Selecting by formation energy among crystals that contain chromium

Among 10 crystals that contain chromium, I wanted to find one with a formation energy of 0.2093 eV/atom, allowing 0.0500 eV/atom. Rather than calculating all of them, I computed the formation energy with PBEsol in VASP for one candidate after another.

The table below gives the mean atomic mass of every candidate, which was known before the search began.

| candidate | structure | mean atomic mass (u) |
|---|---|---|
| TiCrN2 | Pmm2 | 32.0 |
| CrCdSeS | R3m | 68.9 |
| VCr | CsCl type | 51.5 |
| YCrGe3 | P6_3/mmc | 71.8 |
| NbCrO4 | Cmcm | 34.8 |
| MnCrTe2 | P-3m1 | 90.5 |
| CrMoBiSb3 | Pm | 120.4 |
| CrGe2Se3 | Immm | 72.4 |
| Cr6Ge5P | R32 | 58.8 |
| CrPbO4 | Cmmm | 53.9 |

My choice is guided by earlier results for crystals that contain chromium, in which those with a higher mean atomic mass mostly also show a higher formation energy.

For YCrGe3, the first candidate, I obtain -0.4120 eV/atom. This is too low, so I turned to a crystal with a higher mean atomic mass: MnCrTe2, whose mean atomic mass is 90.5 u. It gives 0.0093 eV/atom. Since the value falls short of the target, the next candidate should have a higher mean atomic mass. I chose CrMoBiSb3 (120.4 u) and obtained 0.2156 eV/atom. I stop here, since this crystal meets the target of 0.2093 eV/atom.